The exercise asked which of 11 crystals that contain oxygen had an elastic constant C11 of 356 GPa, within 7 GPa. The elastic constant C11 was calculated with MACE-MPA-0 in MACE 0.3.16, one candidate at a time.

From earlier calculations, the formation energy was available for all candidates, as shown here.

```
candidate                  formation energy (eV/atom)
HfNbPb2O6 (Fm-3m)                              -2.380
Cs2TaNbO6 (Fm-3m)                              -2.435
Mg2Zn2Ge3SnO12 (R3)                            -1.970
SrAl2SnO6 (P4/mmm)                             -2.432
MgZrAl2O6 (P4/mmm)                             -2.781
CaTa3Pb2O9 (P4/mmm)                            -2.470
PbSbAsO6 (P312)                                -1.517
InCuO2 (P6_3/mmc)                              -1.276
ScIn3Cd2O8 (R-3m)                              -1.937
HfSnO3 (cubic perovskite)                      -2.592
ScBi3O6 (P-3m1)                                -1.765
```

Among crystals that contain oxygen, earlier results showed that the elastic constant C11 was mostly lower where the formation energy was higher. The search followed this trend.

We began with ScIn3Cd2O8 and obtained 201 GPa. The last value fell short of the target, so MgZrAl2O6, with its lower formation energy of -2.781 eV/atom, was calculated next, giving 359 GPa. This crystal fell within the tolerance, so the search was complete after two runs.